This section searches 13 crystals that contain thorium for a maximum zone-centre phonon frequency without LO shift of 427.69 cm⁻¹, with a tolerance of 10.00 cm⁻¹. We compute the maximum zone-centre phonon frequency without LO shift of one candidate after another with r2SCAN in VASP 6.6.1. Earlier calculations give the volume per atom of each candidate, as the following table lists.

| candidate | structure | volume per atom (Å³) |
|---|---|---|
| ThSbTe | P4/nmm | 30.28 |
| ThN | rock salt | 17.27 |
| ThTe | rock salt | 31.56 |
| ThO2 | fluorite | 14.65 |
| ThTc2Si2 | I4/mmm | 17.78 |
| ThFe2Si2 | I4/mmm | 15.55 |
| ThRh2 | P6_3/mmc | 18.98 |
| ThAs | CsCl type | 24.33 |
| ThPt2Si2 | I4/mmm | 17.97 |
| ThBi2 | P4/nmm | 32.24 |
| ThC | rock salt | 19.29 |
| ThRh3 | Cu3Au type | 17.31 |
| ThNi2Ge2 | I4/mmm | 16.74 |

The choice of the next candidate follows a trend seen in earlier results for crystals that contain thorium: a larger volume per atom mostly comes with a lower maximum zone-centre phonon frequency without LO shift. For ThSbTe, our first candidate, the calculation yields 149.40 cm⁻¹. This result is too low, so we turn to a crystal with a smaller volume per atom: ThN, whose volume per atom is 17.27 Å³. It gives 359.12 cm⁻¹. The value lies below the target. We therefore choose ThO2, with a smaller volume per atom of 14.65 Å³, and obtain 451.81 cm⁻¹. Drawing a straight line through the two latest results, we expect the target at a volume per atom of roughly 15.33 Å³. ThFe2Si2, with 15.55 Å³, lies nearest among the rest. It yields 424.35 cm⁻¹. The result meets the target of 427.69 cm⁻¹, so this crystal is the one sought.